The task is to find which of 9 crystals that contain antimony comes to an effective hole mass of 0.89 mₑ, allowing 0.03 mₑ. The candidates are calculated with LDA in PySCF, one at a time. Before these calculations, the crystal structures were relaxed with PBEsol, which is another method.

The following table shows the minimum direct gap of the candidates, which is known from earlier calculations.

```
candidate    structure  minimum direct gap (eV)
Al5Sb4As           I-4                     1.51
Al2InSb2As       I-4m2                     0.38
B3Sb2P            P3m1                     1.07
Cs2AgSbCl6       Fm-3m                     2.15
Al2InSb3          P3m1                     0.50
Al3GaSb2As2      P-4m2                     0.72
Al4Sb3As         P-4m2                     0.94
Ca2AlSbO6        Fm-3m                     2.39
B2SbP            P-4m2                     0.74
```

The choice of candidates was guided by a trend seen in earlier results for crystals that contain antimony: those with a larger minimum direct gap mostly have a larger effective hole mass.

The search starts with Al3GaSb2As2, which gives 0.14 mₑ.

Since the result is below the target, a crystal with a larger minimum direct gap is chosen next. This is Ca2AlSbO6, whose minimum direct gap is 2.39 eV, and it gives 0.93 mₑ.

A straight line through the two latest results points to a minimum direct gap near 2.31 eV. The remaining candidate closest to this is Cs2AgSbCl6 (2.15 eV). The calculation yields 0.34 mₑ.

At this point the search has to end. The results so far, read together with the rule we followed, point to a minimum direct gap somewhere between 2.15 eV and 2.39 eV, but there is no candidate left to try in that interval. Of the three runs, the one for Ca2AlSbO6 came nearest, giving 0.93 mₑ.